The aim was to find the biaxial strain in the (0001) plane at which the mean nearest-neighbour distance of Hf3WMo2C3N3 (P31m) reached 2.200 Å, within 0.002 Å. Each run was a PBEsol calculation in VASP. The settings open to the runs were limited to -2, -1, 0, +1 and +2 %.

At 0 %, the first result was 2.196 Å. The value so far was too low. Since stretching a crystal usually moves its atoms apart, the next run used +2 %, which gave 2.217 Å. The target lay between the results at 0 % and +2 %, so the next run was at +1 %, between them. It gave 2.207 Å. Between the adjacent settings 0 % and +1 %, the result passed through 2.200 Å without either value landing within the tolerance. The recorded best was 0 %, with 2.196 Å. On a straight line between the two results, the target would be reached at about +0.4 %.